## Search over biaxial strain in the (0001) plane for a prescribed mean nearest-neighbour distance of Si2Ge2C (R3m)

This section describes a search for the biaxial strain in the (0001) plane at which the calculated mean nearest-neighbour distance of Si2Ge2C (R3m) equals 2.115 Å within 0.001 Å. All runs used PBEsol as implemented in VASP 6.6.1. Runs are available at -3, -2, -1 and 0 % and at no other settings.

We began at 0 %, which yields 2.118 Å. Because stretching a crystal usually moves its atoms apart, a result that is too high points towards -2 %. The calculation at that setting gives 2.105 Å. Since the target is bracketed by the runs at -2 % and 0 %, the next calculation was made at -1 %, within this interval, and yields 2.111 Å. The search ends without a setting inside the tolerance. The results for -1 % and 0 %, which are neighbours in the list of available settings, bracket the target of 2.115 Å. The nearer result is that for 0 %, namely 2.118 Å, and a straight line between the two would meet the target at about -0.4 %.